### Crystals of space group Cm screened by transverse speed of sound

Starting from 10 crystals of space group Cm, candidates were calculated one by one with SevenNet-0 in SevenNet 0.13.0 to find one with a transverse speed of sound of 2.047 km/s, within 0.060 km/s. For each candidate, the mean nearest-neighbour distance from earlier calculations is given here.

```
candidate       mean nearest-neighbour distance (Å)
Mg3ScAl3In2O12                                1.956
Zr2Sn2Te3SeS4                                 2.683
MgZnCd3O5                                     2.067
ZnGaAgSe3                                     2.477
Al2CuPt                                       2.537
ScAlGaInSe6                                   2.545
Lu2HfSiO7                                     1.854
Gd3GaO6                                       2.088
Al3In3SbAs4P                                  2.504
Li3AlGa2S5O                                   2.285
```

For crystals of space group Cm, earlier results indicated that the transverse speed of sound is mostly lower where the mean nearest-neighbour distance is larger. This was used to pick candidates.

The first candidate was Al3In3SbAs4P, with a transverse speed of sound of 2.219 km/s.

To bring the value down, a larger mean nearest-neighbour distance was needed. ScAlGaInSe6, with a mean nearest-neighbour distance of 2.545 Å, came next and gave 1.506 km/s.

The result was below the target, and the next candidate was chosen with a smaller mean nearest-neighbour distance. This was Al2CuPt (2.537 Å), which gave 1.749 km/s.

The search ended without a match. Based on the results obtained and the rule that guided the search, the wanted crystal was expected to have a mean nearest-neighbour distance between 2.504 Å and 2.537 Å, but none of the untried candidates fell in that range. The closest result was that of Al3In3SbAs4P, at 2.219 km/s.